**Finding the biaxial strain in the (100) plane that gives CoPtRuSi6 (Imm2) a chosen strain normal to the plane**

Here we search for one setting. What biaxial strain in the (100) plane brings the strain normal to the plane of CoPtRuSi6 (Imm2) to 0.989 %? We accept any result within 0.100 %. The runs use VASP with PBE. Keep in mind that we cannot pick any setting we like. Runs exist for -1, -0.5, +0.5 and +1 % and nothing else.

Run one, at +1 %, gives −1.344 %. Physics tells us that a crystal that is stretched in a plane usually gets thinner across it. The value is too low, so we step to −0.5 %. The result is 0.641 %. That step helped, but not enough. We take the next one in the same direction, to −1 %. It returns 1.287 %. No setting reaches the target. The target of 0.989 % lies between the results for −1 % and −0.5 %, which are neighbours, but neither is within the tolerance. The closest is −1 %, with 1.287 %. A straight line between the two results reaches the target at about −0.77 %.

Below, each run appears once, in the order in which it was made.

| strain (%) | normal strain (%) |
|---|---|
| 1 | −1.344 |
| −0.5 | 0.641 |
| −1 | 1.287 |